Finding the biaxial strain in the (001) plane at which ZrTiGe2 (Pmma) reaches a target strain normal to the plane

The aim is to find the biaxial strain in the (001) plane at which ZrTiGe2 (Pmma) has a strain normal to the plane of 1.984 %, within 0.200 %. Each run is a PBE calculation in SIESTA. The choice of setting is restricted to -2, -1, +1 and +2 %.

The search begins at -1 %, which gives 1.007 %.

A crystal that is stretched in a plane usually gets thinner across it. With the value too low, -2 % is the next setting, and it yields 1.982 %.

This matches the target within tolerance. Two runs in total.